For Si2Ge (I-4m2), the biaxial strain in the (001) plane is sought at which the strain normal to the plane equals 1.05 % within 0.10 %. All runs use MACE-MPA-0 in MACE 0.3.16. Calculations are available only at the following settings: -1, -0.5, +0.5 and +1 %.

The search begins at −0.5 %, with a result of 0.50 %. Given that a crystal that is stretched in a plane usually gets thinner across it, and that the present result is too low, the search continues with −1 %. The value there is 0.99 %. Here the result is close enough to 1.05 % to fall within the tolerance, which ends the search.